We ask at which share of Te replaced by Se the density of AlAgSiTe4 (I-4) reaches 4.802 g/cm³, within 0.030 g/cm³, and answer this with PBEsol calculations in VASP. Runs are available at 0, 25, 50, 75 and 100 % and at no other settings.

A first run at 75 % returns 4.946 g/cm³.
Since the result is too high and one run alone does not show the direction, a second run followed at 50 %. It yields 5.101 g/cm³.
Following a straight line through the two most recent runs, we expect the target around 98 %. At 100 %, the nearest available setting, we obtain 4.784 g/cm³.
This meets the target of 4.802 g/cm³ within the tolerance, which concludes the search.